Problem: at which share of Al replaced by Ta does the density of states near the Fermi level of AlB2 (P6/mmm) reach 0.154 states/eV per atom, to within 0.010 states/eV per atom? This is answered by calculations with revPBE in PySCF 2.15.1. Before these calculations, the structures were relaxed with PBEsol. Only 0, 33.3, 66.7 and 100 % may be used as settings for the runs.

At 0 % the result is 0.122 states/eV per atom. Since the first run was already at an end of the range and came out too low, all remaining settings lie on one side. 66.7 % is next and gives 0.262 states/eV per atom. The results at 0 % and 66.7 % bracket the target. At 33.3 %, between them, we obtain 0.150 states/eV per atom. That lies within the tolerance, and the search is complete after three runs. Interpolation between the runs puts the exact value of 0.154 states/eV per atom at about 34.5 %.